For TeH4C9N2 (C2/m), we need the biaxial strain in the (001) plane at which its strain normal to the plane comes to 0.341 % within 0.080 %. We find it with r2SCAN+D3(BJ) runs in the unnamed plane-wave code. The available settings are -2, -1, +1 and +2 %, and runs are limited to these.

A first run at −2 % returns 0.854 %. Next comes −1 %, chosen because a crystal that is stretched in a plane usually gets thinner across it and the value so far is too high. This run gives 0.389 %. This lies within the tolerance of the target, so the search ends after two runs.